The question is which strain along [1-100] under uniaxial stress brings the volume per atom of SiO2 (P6_222) to 13.70 Å³, with a tolerance of 0.01 Å³. It is answered with PET-OMAD-S calculations in UPET. No runs can be made at settings other than -4.5, -3, -1.5 and 0 %.

Starting at 0 %, the result is 13.86 Å³. The value so far is too high. Since stretching a crystal usually gives it more volume, the next setting is −1.5 %, which gives 13.78 Å³.

Fitting a straight line to the last two results puts the target near −3.0 %. The run is made at −3 %, the nearest available setting, giving 13.70 Å³. With this result the target of 13.70 Å³ is met within the tolerance, after three runs in total.

The table below lists all runs described above in the order they were performed.

| strain (%) | volume per atom (Å³) |
|---|---|
| 0 | 13.86 |
| −1.5 | 13.78 |
| −3 | 13.70 |